We search 13 crystals that contain bismuth for one with a bulk modulus of 53.8 GPa, within 3.0 GPa. Each candidate is calculated in turn with r2SCAN in the unnamed plane-wave code. For each candidate the mean nearest-neighbour distance is already known from earlier calculations:

```
candidate           mean nearest-neighbour distance (Å)
IrBi3 (Im-3)                                     2.7285
Y3ScPt4Bi4 (P-43m)                               2.8546
ThBiSe (P4/nmm)                                  3.0336
Na3BiO4 (I-42m)                                  2.1154
LiBiTe2 (R-3m)                                   3.0842
Sr2MgBiO6 (Fm-3m)                                2.1986
BaCaLi2Bi2 (P-3m1)                               3.0650
CuBiO2 (R-3m)                                    1.9507
Bi4TeSeO4 (Cmmm)                                 2.5374
YSc3Pt4Bi4 (P-43m)                               2.8147
Li2In4Bi2Se3S (C2)                               2.6042
Gd4BiSbO4 (P4/mmm)                               2.5134
BiSb7 (R3m)                                      2.9270
```

Earlier work on crystals that contain bismuth shows that their bulk moduli mostly fall as their mean nearest-neighbour distances grow, so the mean nearest-neighbour distance of a candidate is a fair guide to its bulk modulus.

1. Our first choice is BaCaLi2Bi2, with a result of 32.3 GPa.
2. That falls short. A crystal with a smaller mean nearest-neighbour distance is next, namely Y3ScPt4Bi4 at 2.8546 Å, giving 99.7 GPa.
3. A linear estimate from the last two results places the target near a mean nearest-neighbour distance of 2.9979 Å. The closest remaining candidate is ThBiSe, with 3.0336 Å. It gives 76.6 GPa.

To sum up the search: to reach 53.8 GPa, the wanted crystal would need a mean nearest-neighbour distance somewhere between 3.0336 Å and 3.0650 Å. This follows from the rule we used and from the results we already have. Among the candidates not yet tried, none has a mean nearest-neighbour distance in that range, so we end the search here. The best we reached was 32.3 GPa, for BaCaLi2Bi2.